At which pressure does the change in volume per atom of CdPbS2 (P3m1) reach -1.28 %, within 0.20 %? Calculations with PBE in VASP 6.6.1 answer this. Runs can only be done at 0.5, 1, 1.5 and 2 GPa. Nothing in between is available.

At 1.5 GPa, the first calculation yields -3.57 %. This is too low, and a single run does not show which way to go. A second run at 0.5 GPa gives -1.26 %. This meets the tolerance, which ends the search after two runs.